The aim is to find, among 8 crystals that contain oxygen, one with a maximum zone-centre phonon frequency without LO shift of 538.1 cm⁻¹ ± 20.0 cm⁻¹. Candidates are calculated one by one with r2SCAN+D4 in the unnamed code. The volume per atom of each candidate is known from earlier calculations:

```
candidate	volume per atom (Å³)
Na2InAgO2 (I4mm)	16.8
BaSrO4 (Cmmm)	15.2
Au2SO4 (Fddd)	16.2
MgSiO3 (Cmcm)	8.1
SrCu2O2 (I4_1/amd)	14.4
AlBiO3 (R-3)	14.2
La2O3 (P-3m1)	16.3
SrBiIO2 (Cmcm)	23.0
```

Earlier data on crystals that contain oxygen show a trend. A larger volume per atom mostly comes with a lower maximum zone-centre phonon frequency without LO shift.

A first calculation on MgSiO3 gives 834.7 cm⁻¹.

This is too high. A crystal with a larger volume per atom is next: AlBiO3, with 14.2 Å³. It gives 745.6 cm⁻¹.

Too high. Next is Na2InAgO2, whose volume per atom is larger at 16.8 Å³. The result is 529.9 cm⁻¹.

This crystal is the one that was looked for.